Biaxial strain in the (0001) plane needed to reach a target effective electron mass in MoS2 (P6_3/mmc)

The task is to find the biaxial strain in the (0001) plane at which MoS2 (P6_3/mmc) has an effective electron mass of 0.625 mₑ, to within 0.003 mₑ. The calculations use PBE+D3(BJ) in VASP 6.6.1. The data set covers the settings -1, 0, +1 and +2 % and no others.

We begin at +2 %, where the calculation gives 0.631 mₑ.

The search began at one boundary of the settings, where the value proved too high. Moving to the only side left, it tries +1 % and finds 0.624 mₑ. This is close enough to 0.625 mₑ to stop, after two runs in total.